# Band gap of Sr2TiSnO6 (P4mm) as a function of biaxial strain in the (001) plane

At which biaxial strain in the (001) plane does the band gap of Sr2TiSnO6 (P4mm) come to 3.10 eV, within 0.01 eV? The question is addressed by calculations with RPBE, carried out in VASP. The crystal structures were relaxed beforehand with LDA. Runs can be carried out at 0, +0.75, +1.5 and +2.25 %, and at no other settings.

A first calculation is made at +1.5 % and gives 3.05 eV. A second run at +2.25 % serves to find the direction, as the first value is too low. This run yields 2.98 eV.

The last two runs, joined by a straight line, point to roughly +0.96 %. Since +0.75 % is the nearest setting available, it is calculated next and gives 3.11 eV. With 3.11 eV at +0.75 %, the target of 3.10 eV is met, and three runs were needed.